The task is to find, among 10 single layers, a crystal whose ionisation energy is 6.27 eV within 0.06 eV. Each candidate is computed in turn with HSE06 in VASP 6.6.1. The crystal structures used here had previously been relaxed with PBEsol.

For each candidate, the band gap from earlier calculations is listed here.

| candidate | band gap (eV) |
|---|---|
| VCl3 | 2.8 |
| RbF | 6.2 |
| Mg3Br5Cl | 6.2 |
| CsF | 5.7 |
| HfPtSe4 | 1.3 |
| HgGeI4 | 1.7 |
| GeIBr | 2.7 |
| Sb2O3 | 4.7 |
| KF | 6.6 |
| HgBr2 | 3.3 |

To guide the choice, we use a trend from earlier results for single layers: those with a larger band gap mostly have a higher ionisation energy.

We begin with GeIBr and obtain 6.36 eV. Too high, then. Next is HgGeI4, whose band gap of 1.7 eV is smaller, and it yields 6.29 eV. Since this crystal meets the target, the search is complete after two runs.